### Searching crystals that contain silicon for one with a wanted band gap

The question was which of 11 crystals that contain silicon comes to a band gap of 0.249 eV, within 0.040 eV. I calculated the band gap one candidate at a time with rVV10 in the unnamed code. Each candidate's formation energy was already available from earlier calculations, and the table below lists them.

| candidate | formation energy (eV/atom) |
|---|---|
| SiPb3C2 (P3m1) | 0.5838 |
| Al4Si4Te3S (Pm) | -0.3465 |
| HfSi2C3 (P3m1) | 0.4462 |
| SiH9C3Cl (P2_1/m) | -0.3818 |
| ZrSi2C3 (P3m1) | 0.4447 |
| SiGeSn2O8 (Immm) | -1.9139 |
| NbSi3Ge2C2 (P3m1) | 0.2061 |
| ZnSiSe3 (R-3) | -0.3142 |
| Si4Ge4Sn3C3 (R3m) | 0.3842 |
| ZnGa2SiAs4 (I-42m) | -0.2481 |
| SiGeP2 (P3m1) | -0.0620 |

Since earlier results for crystals that contain silicon show that a higher formation energy mostly comes with a smaller band gap, I let this guide the choice. To begin with I took ZnSiSe3, which gave 0.334 eV. This was too high, which called for a higher formation energy. I chose ZnGa2SiAs4 at -0.2481 eV/atom, and the result was 0.227 eV. This is therefore the crystal the search was meant to find, reached after two runs.